Determination of the thickness of a film with (10-10) faces at which NbN (NiAs type) attains a target surface energy

The question addressed here was at which thickness of a film with (10-10) faces the surface energy of NbN (NiAs type) would equal 2.147 J/m² to within 0.006 J/m². It was answered with PBE calculations in Quantum ESPRESSO. The grid of settings comprised 5.2, 7.8, 10.3 and 12.9 Å only.

At 5.2 Å, the initial calculation yielded 2.115 J/m². Since the result from the extreme setting used first was too low, all remaining candidates lay on one side of it. The run with 7.8 Å followed and yielded 2.150 J/m². This was within the tolerance, and the search ended.